Calculations in GPAW 26.7.0 with PBE give the minimum direct gap of one candidate at a time. The search covers 11 crystals that contain phosphorus. The target is 1.88 eV, within 0.10 eV. Before these calculations, the crystal structures had been relaxed with another method, PBEsol. We already have the mean atomic mass for all candidates:

```
candidate	mean atomic mass (u)
Ga4SbAsP2 (I-4)	67.2
Ca2MgP2H4O10 (P-1)	17.4
ZnSiP2 (I-42d)	38.9
Al3Ga2InP6 (Cm)	43.4
BaSnP2O8 (P-3m1)	37.2
Al4Bi2SbP (Pmm2)	84.8
GaInAsP (Pmn2_1)	72.6
KAg2PS4 (I-42m)	51.8
Mg2PBr (P-6m2)	39.9
AlInP2 (Pmc2_1)	50.9
NaZnP (P4/nmm)	39.8
```

Among crystals that contain phosphorus, a higher mean atomic mass mostly goes with a smaller minimum direct gap. Earlier results show this. We use it to pick the next candidate.

The first candidate is Al4Bi2SbP. Its minimum direct gap comes out at 0.30 eV.

Below target, so the search turns to a lower mean atomic mass. Ga4SbAsP2 has 67.2 u and gives 0.81 eV.

By a straight line through the last two points, the target needs a mean atomic mass near 30.3 u. BaSnP2O8 is closest, at 37.2 u, and gives 3.76 eV.

Draw a straight line through the last two results. It reaches the target near a mean atomic mass of 56.3 u. The closest remaining candidate is KAg2PS4 (51.8 u), which gives 1.83 eV.

It meets the tolerance. This crystal is the answer, found after four runs.